**Screening films that contain gold for a given value of surface energy**

The surface energy of 11 films that contain gold is calculated one by one with EAM in LAMMPS 22 Jul 2025 until one comes within 0.03 J/m² of 0.91 J/m². The following table lists the mean nearest-neighbour distance of each candidate, taken from earlier calculations.

| candidate | crystal structure | film | mean nearest-neighbour distance (Å) |
|---|---|---|---|
| Mg5Au(10-10) | R32 | 4.6 Å | 2.9616 |
| Ag6Au7(10-11) | R-3m | 13.9 Å | 2.7325 |
| NiAu(110) | P4/mmm | 4.2 Å | 2.5638 |
| CuAu(110) | P4/mmm | 6.0 Å | 2.6260 |
| AuPd(11-20) | R-3m | 10.1 Å | 2.7121 |
| NiAu2Pd(110) | P4/mmm | 4.1 Å | 2.5991 |
| Cu2Au(11-20) | CdI2 type | 4.1 Å | 2.5013 |
| Ag5Au4(110) | I4/mmm | 18.3 Å | 2.8094 |
| Fe2CoAu(110) | Pmmm | 8.5 Å | 2.5183 |
| Cu3Au(11-20) | R-3m | 4.0 Å | 2.4952 |
| Ni2AgAu(010) | C2/m | 5.5 Å | 2.5306 |

Since earlier results for films that contain gold show that those with a larger mean nearest-neighbour distance mostly have a lower surface energy, the mean nearest-neighbour distance of each candidate offered a guide to where its surface energy would lie.

The first result is that of NiAu(110): 1.32 J/m². This is above the target, and Ag6Au7(10-11) is chosen next for its larger mean nearest-neighbour distance of 2.7325 Å. It yields 0.90 J/m². This crystal is the one that was looked for, and the search ends after two runs.